Search among crystals that contain gallium for a set formation energy

The aim is to find which of 12 crystals that contain gallium has a formation energy of -1.002 eV/atom, to within 0.100 eV/atom. The formation energy is calculated for one candidate at a time with LDA in SIESTA. For reference, the table below lists the mean nearest-neighbour distance of every candidate from previous calculations.

| candidate | structure | mean nearest-neighbour distance (Å) |
|---|---|---|
| ZnAl2Ga2CdO8 | Imm2 | 1.94 |
| Li2Ga2TeS3 | C2 | 2.35 |
| AlGa5As6 | P3m1 | 2.44 |
| AlGaBi2 | P3m1 | 2.73 |
| GaIn | CsCl type | 3.04 |
| ZnGaInSe4 | I-4 | 2.45 |
| NaGaTe2 | I-42d | 2.72 |
| GaIn4B3Sb8 | P3m1 | 2.46 |
| GaSe | R3m | 2.44 |
| GaSi | zinc blende | 2.41 |
| GaIn4Sb3P2 | Cm | 2.57 |
| Al2GaInO6 | P-3m1 | 1.90 |

In earlier results for crystals that contain gallium, those with a larger mean nearest-neighbour distance have mostly had a higher formation energy. This trend, which holds for crystals that contain gallium, is used to guide the choice.

The search starts with GaIn4B3Sb8, which gives 0.308 eV/atom. Since this lies above the target, the next candidate is ZnAl2Ga2CdO8, with a smaller mean nearest-neighbour distance of 1.94 Å. It gives -2.511 eV/atom. The last two results, joined by a straight line, reach the target at a mean nearest-neighbour distance of approximately 2.22 Å. The next candidate is therefore Li2Ga2TeS3 (2.35 Å), giving -1.003 eV/atom. The search is complete after three runs, as this is the crystal sought.